Crystals of space group Cc screened for a target band gap

Calculations with LDA (CP2K) were run on one candidate after the other to find which of 11 crystals of space group Cc has a band gap of 1.17 eV, with a tolerance of 0.10 eV. For every crystal, the structure entering these calculations had first been relaxed with r2SCAN.

The mean atomic mass is already known for every candidate and is listed below.

```
candidate       mean atomic mass (u)
AlGa2Cd3Bi3Te3                 126.1
GaAl3N4                         25.8
Ge2SiN4                         32.8
GaAl3As4                        56.3
Al3GaSb4                        79.7
AgHgAsS3                        79.9
AlB2N3                          15.1
Si3GeC2                         30.2
Al3GaP4                         34.3
GaIn2Sb3                       110.8
Ti2N2O                          27.9
```

Since, for crystals of space group Cc, a higher mean atomic mass has mostly been found together with a smaller band gap, this trend served as a guide for the choice. Calculation starts with Ti2N2O, which gives 1.32 eV. As the value is above the target, Ge2SiN4 is chosen next for its higher mean atomic mass of 32.8 u, and it gives 2.77 eV. Contrary to the rule of thumb, the value for Ge2SiN4 lies further from the target, which indicates that the mean atomic mass alone does not decide the outcome. As the value is above the target, AgHgAsS3 is chosen next for its higher mean atomic mass of 79.9 u, and it gives 1.13 eV. Thus AgHgAsS3 is the crystal sought, with 1.13 eV, found in three runs.